## Band gap of crystals that contain antimony: locating a target value

Search among 14 crystals that contain antimony for a band gap of 0.663 eV, within 0.020 eV. Each candidate is calculated separately with G0W0@PBEsol, using VASP. The structures used here are those relaxed with PBEsol. The table below gives the known mean atomic mass of each candidate.

```
candidate       structure  mean atomic mass (u)
Al2In3SbAs4            Cm                  82.0
Li3Sb            P6_3/mmc                  35.6
B2SbP               P-4m2                  43.6
Al2InSb2As           P3m1                  81.2
TaFeSb       half-Heusler                 119.5
Al2GaSb2As          I-4m2                  73.7
Ga3SbP2             I-4m2                  65.5
AlGa2SbAs2          I-4m2                  73.0
TiCoSb       half-Heusler                  76.2
AlIn2Sb3            I-4m2                 103.7
VRuSb        half-Heusler                  91.3
AlInSbAs             Pmm2                  84.6
Al2SbP                R3m                  51.7
B2SbAs              P-4m2                  54.6
```

For crystals that contain antimony, earlier results indicate that the band gap is mostly smaller where the mean atomic mass is higher. The choice of candidates follows this trend. First candidate: B2SbAs, with 1.271 eV. Since the value exceeds the target, we move to a higher mean atomic mass and take AlIn2Sb3, whose mean atomic mass is 103.7 u. The result is 0.766 eV. The linear estimate from the last two results is a mean atomic mass of about 113.7 u. The closest remaining candidate is TaFeSb, at 119.5 u, which gives 0.657 eV. The tolerance is met, and the search ends with this crystal.